The target is a band gap of 1.550 eV for Ga2O3 (C2/m), with a tolerance of 0.010 eV. The thickness of a film with (001) faces is varied, and each setting is calculated with LDA in the unnamed plane-wave code. Only the values 5.6, 11.2, 16.8 and 22.3 Å can be sampled in the calculations.

We start at 16.8 Å. The result is 1.268 eV. Too low so far. To find the direction, a second run is made at 11.2 Å, giving 1.290 eV.

Not far enough yet. Continuing in the same direction, the run at 5.6 Å gives 1.543 eV. This value is close enough to the target. The search is complete after three runs.